Crystals of three elements with a prescribed Young's modulus

Among 12 crystals of three elements, we look for one with a Young's modulus of 116.99 GPa, to within 3.00 GPa. Candidates are calculated one after another with rVV10 in the unnamed code.

Previous calculations provide the volume per atom of all candidates. They are collected in the following table.

```
candidate  structure  volume per atom (Å³)
Cu2SnCl6         R-3                23.375
WMoTe4         P-3m1                26.599
ZrSeS         P6_3mc                24.850
HfMoS4         P-6m2                20.451
GeSnO2          P4mm                16.804
MnZnCl4         C2/m                22.202
Zr2Te3Se       P-3m1                30.194
W3MoS8         P-6m2                18.588
W3MoO8         P-6m2                11.715
WMoO6         Pmn2_1                12.876
Ge2SeS            P1                23.681
CdPSe3           R-3                25.446
```

Earlier results for crystals of three elements show that those with a larger volume per atom mostly have a lower Young's modulus. This guides the choice of the next candidate.

The first candidate is Cu2SnCl6. Its Young's modulus comes out at 24.12 GPa. Too low, so a smaller volume per atom is chosen: W3MoO8, at 11.715 Å³. Result: 150.80 GPa. A line through the last two points meets the target at a volume per atom of about 14.827 Å³. WMoO6, with 12.876 Å³, lies closest and yields 116.36 GPa. This crystal meets the target 116.99 GPa within the tolerance, so it is the one sought. The search ends after three runs.